Finding the strain along [100] under uniaxial stress that gives MgZnCdO3 (Imm2) a chosen minimum direct gap

To find where the minimum direct gap of MgZnCdO3 (Imm2) equals 0.83 eV within 0.01 eV, we vary the strain along [100] under uniaxial stress and calculate each setting with PBE in GPAW. We compute this quantity only at -3, -1.5, 0, +1.5 and +3 %.

The first run, at 0 %, gives 0.78 eV.

This lies below the target, and one point cannot show how the value changes, so a second run follows at +3 %. It gives 0.83 eV. This run satisfies the tolerance and completes the search.